Using r2SCAN in the unnamed code, candidates from 13 crystals of space group R3m are calculated one after another until one has a minimum optical phonon frequency of 92 cm⁻¹, within 5 cm⁻¹.

Each candidate's mean atomic mass is known beforehand, as listed below.

| candidate | mean atomic mass (u) |
|---|---|
| Zn2Cd2TeS3 | 72 |
| YSc2GaN4 | 38 |
| Ga2In5N7 | 58 |
| HfVWC2 | 87 |
| ZnCdO2 | 52 |
| YSc2AlN4 | 33 |
| In2O3 | 56 |
| CsKNb2O6 | 45 |
| MgZn3SeS3 | 49 |
| YSc2InN4 | 44 |
| ZnBeS2 | 35 |
| Mg2Cd2HgTe5 | 111 |
| Al2PN | 25 |

Earlier results show a pattern for crystals of space group R3m. Those with a higher mean atomic mass mostly have a lower minimum optical phonon frequency, which guides the next pick.

1. The first candidate is Al2PN. Its minimum optical phonon frequency comes out at 161 cm⁻¹.
2. That is too high, so a crystal with a higher mean atomic mass is next: Ga2In5N7, at 58 u. It gives 42 cm⁻¹.
3. The last two results, on a straight line, call for a mean atomic mass near 44 u. YSc2InN4 comes closest with 44 u and gives 101 cm⁻¹.
4. On a straight line through the last two points, the target lies near a mean atomic mass of 46 u. CsKNb2O6 (45 u) is nearest and yields 143 cm⁻¹.
5. The rule of thumb fails for CsKNb2O6, whose result moved off target. Since mean atomic mass is not all that counts, more candidates follow. Since the value exceeds the target, In2O3 comes next, with a higher mean atomic mass of 56 u. It gives 94 cm⁻¹.

The match to 92 cm⁻¹ identifies this crystal as the one sought. Five runs were made in all.